# A search among crystals of two elements for a chosen mean nearest-neighbour distance

The question was which of 13 crystals of two elements had a mean nearest-neighbour distance of 2.4719 Å, within 0.0400 Å. The mean nearest-neighbour distance was calculated with r2SCAN in GPAW, one candidate at a time.

The table below lists the mean atomic mass of the candidates, which was known before the search began.

| candidate | mean atomic mass (u) |
|---|---|
| KBr (rock salt) | 60 |
| Si3Sn (Fmm2) | 51 |
| WGe (WC type) | 128 |
| GeC (wurtzite) | 42 |
| ZnCu2 (I4/mmm) | 64 |
| V2O3 (R-3c) | 30 |
| V3Pt (Cu3Au type) | 87 |
| Ag3Pt (Cu3Au type) | 130 |
| Ga5Pd (I4/mcm) | 76 |
| SnS2 (Fd-3m) | 61 |
| Ti3Pt (Pm-3n) | 85 |
| Ni3Mo (Pmmn) | 68 |
| HfC2 (P6/mmm) | 68 |

In choosing among the candidates, use was made of earlier results for crystals of two elements: those with a higher mean atomic mass had mostly shown a larger mean nearest-neighbour distance.

1. For GeC, the first candidate, the mean nearest-neighbour distance was 1.9768 Å.
2. This was too low, so a crystal with a higher mean atomic mass was taken next: Ti3Pt, whose mean atomic mass was 85 u. It gave 2.5878 Å.
3. A straight line through the last two results put the target at a mean atomic mass of about 77 u. Of the candidates left, Ga5Pd came nearest, at 76 u, and it gave 2.5878 Å.
4. Too high a value led to Ni3Mo, whose mean atomic mass of 68 u was lower. The calculation gave 2.4844 Å.

This crystal was therefore the one sought, and the search ended after four runs.